This entry records a search among 10 crystals of space group P-3m1 for one with a minimum direct gap of 4.39 eV, to within 0.10 eV. Candidates are calculated one after another using PBE+D3 in CP2K 2026.2. The table below lists the volume per atom of the candidates, taken from previous calculations.

```
candidate    volume per atom (Å³)
SrCd2As2                     25.7
In2SeS                       28.5
Sn2Se3S                      26.0
CaMg2Sb2                     28.5
Sr2Li2Mg2O5                  11.9
Ca2HN                        16.2
SrMg2N2                      14.7
Mg2CdN2                      13.0
Ca2Li2Mg2O5                  10.7
GaInS2                       24.4
```

In earlier work on crystals of space group P-3m1, crystals with a larger volume per atom have mostly shown a smaller minimum direct gap. The next candidate is chosen with this in mind.

First, Sn2Se3S was calculated, giving 0.89 eV. As the value is too low, the search moved to a smaller volume per atom, choosing Sr2Li2Mg2O5 (11.9 Å³). The calculation gave 3.66 eV. Too low. Following the rule of thumb, Ca2Li2Mg2O5 was chosen next for its smaller volume per atom of 10.7 Å³, and it gave 4.41 eV. This identifies the crystal in question, and no further candidates were examined.